### A search of crystals that contain zinc for a given density

The density is to be calculated with PBEsol in the unnamed code, one crystal at a time, until one of 11 crystals that contain zinc is found with a value of 3.885 g/cm³, within 0.500 g/cm³. As a guide, the mean atomic mass of each candidate, already known, is listed in the following table.

```
candidate,mean atomic mass (u)
Zn2SnS3 (P-3m1),58
MgZnCd2TeS3 (Pm),67
LiZnPt6 (P4/mmm),155
NbZnAu6 (P4/mmm),168
ZnAl3C3 (R3m),26
Zn5Te3S2 (R3m),77
ZnPbO3 (R-3),64
Mg2ZnGeO4 (P4mm),31
ZnCd3Te2S2 (Cmm2),90
Zn2Cd4Te5S (P1),104
ZnAu2SnSe4 (I-4),112
```

Among crystals that contain zinc, a higher mean atomic mass has mostly gone together with a higher density in earlier results. The search uses this as a guide. The first run is for Mg2ZnGeO4 and gives 4.644 g/cm³. The value is too high, so the search turns to a lower mean atomic mass: ZnAl3C3, at 26 u, gives 3.711 g/cm³. That is within the tolerance, so this is the crystal the search was meant to find.